The aim is to find, among 8 crystals of space group P3m1, a crystal whose minimum direct gap is 0.74 eV to within 0.04 eV. Candidates are calculated one after another using B3LYP in VASP. The crystal structures had been relaxed beforehand with PBEsol. The table below gives the known mean atomic mass for every candidate.

```json
[
  {"candidate": "AlIn2Sb3", "mean atomic mass (u)": 104},
  {"candidate": "AlIn2P3", "mean atomic mass (u)": 58},
  {"candidate": "ZnHg2Te3", "mean atomic mass (u)": 142},
  {"candidate": "Si2Ge", "mean atomic mass (u)": 43},
  {"candidate": "AlIn2N3", "mean atomic mass (u)": 50},
  {"candidate": "AlIn2As3", "mean atomic mass (u)": 80},
  {"candidate": "GaInN2", "mean atomic mass (u)": 53},
  {"candidate": "Cd2TeS", "mean atomic mass (u)": 96}
]
```

Earlier results for crystals of space group P3m1 show that those with a higher mean atomic mass mostly have a smaller minimum direct gap. This relation guides the choice of the next candidate. The first candidate is GaInN2, with a minimum direct gap of 1.83 eV. The last value being too high, AlIn2Sb3 follows, with a higher mean atomic mass of 104 u. It returns 1.30 eV. The value lies above the target. Moving to a higher mean atomic mass, the next choice is ZnHg2Te3 (mean atomic mass: 142 u), with the result 0.75 eV. Since the value is sufficiently close to the target of 0.74 eV, this is the crystal that was being looked for. The search required three runs.